# Screening crystals that contain aluminium by density

The question is which of these 9 crystals that contain aluminium has a density of 8.447 g/cm³, within 0.200 g/cm³. The density is calculated with PBEsol in GPAW 26.7.0, one candidate at a time.

Here is the mean atomic mass for all candidates, which was known beforehand.

| candidate | structure | mean atomic mass (u) |
|---|---|---|
| AlTl | R-3m | 115.7 |
| Al3BN4 | P3m1 | 18.5 |
| AlIn2P3 | Imm2 | 58.3 |
| Mn2Al3Co | P4/mmm | 41.6 |
| YScAlInN4 | P2/m | 41.5 |
| NbAlCoRu | P4mm | 70.0 |
| NbAl5 | R-3c | 38.0 |
| TiAl5AgW2 | Fmm2 | 73.1 |
| Al5As4P | Imm2 | 46.6 |

Among crystals that contain aluminium, a higher mean atomic mass has mostly gone with a higher density in earlier results, so the next candidate is chosen accordingly.

The first candidate is Mn2Al3Co, with a density of 5.610 g/cm³. The last result lies below the target. Going to a higher mean atomic mass, the choice is TiAl5AgW2 with 73.1 u, giving 7.874 g/cm³. To bring the value up, the next candidate has a higher mean atomic mass: AlTl (115.7 u). The result is 8.381 g/cm³. That is within the tolerance, so this crystal is the one being looked for.